For ZnCdO2 (P-4m2), the biaxial strain in the (001) plane is sought at which the volume per atom equals 13.32 Å³ within a tolerance of 0.01 Å³. The calculations use LDA in SIESTA. At settings other than -2.4, -1.2, 0, +1.2 and +2.4 %, no runs could be done.

The first run, at 0 %, gives 13.39 Å³. The current result is too high, and stretching a crystal usually gives it more volume. This fixes the side on which the next setting is chosen. At -2.4 % the calculation gives 13.24 Å³.

A linear estimate from the last two results places the target near -1.1 %. The run is made at -1.2 %, the closest available setting, and yields 13.32 Å³. The result therefore agrees with the target of 13.32 Å³ within the tolerance, and no further run is needed.